Using SevenNet-l3i5 in SevenNet, we calculate the Young's modulus of 10 crystals of space group Imm2 that contain nitrogen one at a time until one comes to 260.26 GPa, within 4.00 GPa. Before starting, we gather the formation energies of the candidates from earlier calculations, as shown in the table below.

```
candidate,formation energy (eV/atom)
Zr2NbCN2,-1.2698
Ga4InN5,-0.3647
Ti3MoN2,-1.1121
Zr3HfNbN5,-1.5827
YSc2In2N5,-0.9759
YScInN3,-1.1026
Hf2Ti2VN5,-1.6116
ZrHfTiN3,-1.7284
AlGa2P2N,-0.4319
TiNbVN3,-1.2371
```

For crystals of space group Imm2 that contain nitrogen, earlier results suggest that the Young's modulus is mostly lower where the formation energy is higher. We let this guide the search. Starting with Ga4InN5, we get 204.32 GPa. The value is too low. YSc2In2N5 has a lower formation energy, namely −0.9759 eV/atom, so it comes next, giving 228.75 GPa. Since this falls short, the next candidate should have a lower formation energy. We take TiNbVN3, with −1.2371 eV/atom, and get 278.65 GPa. Going by a linear estimate through the last two results, the target lies at a formation energy near −1.1408 eV/atom. Among the remaining crystals, Ti3MoN2 is closest with −1.1121 eV/atom, and it gives 230.58 GPa. After four runs, the search stops without finding the crystal. The rule behind the search places its formation energy between −1.2371 eV/atom and −1.1121 eV/atom, and no candidate left untried has a value there. The nearest we came was TiNbVN3, with 278.65 GPa.